# A crystal with a set change in volume per atom, sought among point defects in crystals that contain calcium

Using r2SCAN in GPAW, we calculate the change in volume per atom of one candidate after another from 14 point defects in crystals that contain calcium until one comes within 0.40 % of -3.53 %.

Previous calculations provide the distance to the site's neighbours of each candidate, and the table below gathers them together.

| candidate | crystal structure | defect | mean distance to neighbours (Å) |
|---|---|---|---|
| Ca3Cu8 | Im-3m | 6.25% Cd | 2.6079 |
| CaSnPb2 | P4/mmm | 25% Sr | 3.4973 |
| CaAl2 | cubic Laves | 25% Zr | 3.2448 |
| Ca2Y2As2C | P-6m2 | 12.5% Se | 3.0051 |
| CaIn2 | P6_3/mmc | 25% Ag | 3.1771 |
| CaH2CClO3 | C2/m | Te-doped, cell of 32 atoms | 2.3395 |
| Na3CaYSe4 | P-43m | Lu-doped, cell of 36 atoms | 2.7229 |
| SrCa4S5 | R-3m | Br-doped, cell of 30 atoms | 3.0310 |
| CaIn2Si2 | P4mm | 25% Mg | 3.0212 |
| CaAlSi | P-6m2 | Ge-doped, cell of 24 atoms | 2.4465 |
| CaF2 | fluorite | Te-doped, cell of 24 atoms | 2.5395 |
| CaCuP | P6_3/mmc | 25% Cd | 2.5032 |
| SrCa3F8 | Pm-3m | 12.5% O | 2.6240 |
| CaCu5 | P6/mmm | 25% Ta | 3.0291 |

For point defects in crystals that contain calcium, previous results indicate that the change in volume per atom is mostly smaller where the distance to the site's neighbours is larger. The search makes use of this when choosing the next crystal. The first candidate is CaAl2 with 25% Zr, whose change in volume per atom comes out as -5.48 %. That is too low, so the next candidate is a crystal with a smaller distance to the site's neighbours: CaCu5 with 25% Ta, whose distance to the site's neighbours is 3.0291 Å. It gives -3.38 %. That matches the target, -3.53 %, and the search ends here.